The exercise asked at which biaxial strain in the (0001) plane the strain normal to the plane of PdTe (NiAs type) reached -0.827 %, within 0.200 %. Calculations with PBEsol in VASP 6.6.1 were used to answer it. Only -1.5, -0.75, +0.75 and +1.5 % were open to calculation, so the answer had to be chosen from among these values.

We began at +1.5 % and obtained -1.381 %.

The result so far was too low. Since a crystal that is stretched in a plane usually gets thinner across it, the next run used +0.75 %, which gave -0.714 %.

With the result inside the tolerance around the target of -0.827 %, the search finished after two runs.

An interpolation between the runs placed the exact value of -0.827 % at about +0.877 %.